# Band gap across crystals that contain germanium: search for a target value

Using VASP 6.6.1 with PBE+rVV10L, candidates from 11 crystals that contain germanium are calculated one by one until one has a band gap of 1.09 eV within 0.05 eV. Before the calculations, each structure was relaxed with rVV10.

Known values of mean atomic mass for the candidates are as follows.

```
candidate          mean atomic mass (u)
Ge3Sn5O8 (Cm)                        59
GeSnSe2 (Pmc2_1)                     87
GeO (Cmce)                           44
Ge2BiSbTe5 (P3m1)                   124
ScGe2SbTe5 (P3m1)                   106
GeSnTe2 (Pmc2_1)                    112
Ge2SeS (Pmc2_1)                      64
GeSnO2 (P4mm)                        56
GeSb2Te2Se2 (R3m)                   104
GaGe2SbTe5 (P3m1)                   108
GeSnS2 (Pmc2_1)                      64
```

For crystals that contain germanium, a higher mean atomic mass has mostly gone with a smaller band gap in earlier results. The choice is guided by that.

For GeSnTe2, the first candidate, the band gap is 0.26 eV. Since the result falls short of the target, Ge2SeS follows, with a lower mean atomic mass of 64 u, and yields 1.08 eV. That matches the target of 1.09 eV, so this is the crystal the search was looking for. Total: two runs.